### In search of the right pressure: the band gap of HfSnO4 (P4/mmm)

At which pressure does the band gap of HfSnO4 (P4/mmm) reach 1.614 eV, within 0.009 eV? Calculations with rSCAN in GPAW 26.7.0 are used to answer this question. The geometries were not optimised in these calculations but taken from an earlier relaxation with r2SCAN. Within this study, a crystal can be computed at 0, 4, 8 and 12 GPa only.

At 0 GPa, the starting point, the calculation returns 1.458 eV. The search began at the very edge of the available settings, and that first result fell short. The next step was therefore 8 GPa, and it produced 1.609 eV. With this result inside the tolerance, the search is complete after two runs.